Finding the pressure at which H11C19 (P2_1/c) reaches a target lattice parameter b

Finding the pressure at which the lattice parameter b of H11C19 (P2_1/c) is 5.768 Å, within 0.009 Å, took several PET-MAD-S 1.6+D3(BJ) calculations in UPET 0.3.1, which I describe below. Bear in mind that the calculations can be set up at 0, 0.5, 1 and 2 GPa and at no other settings.

I started at 0 GPa and got 5.845 Å. The value so far was too high, and since pressure usually shortens the lattice parameters, the next setting had to lie on the side that corrects this. I chose 1 GPa, which gave 5.723 Å.

From a linear estimate based on the last two runs, the target should lie near 0.63 GPa, so I went to the nearest available setting, 0.5 GPa, and got 5.764 Å. Since this lies within the tolerance, the search was complete after three runs.

To keep things in one place, I have collected all of those runs below, in the order they were made.

| pressure (GPa) | b (Å) |
|---|---|
| 0 | 5.845 |
| 1 | 5.723 |
| 0.5 | 5.764 |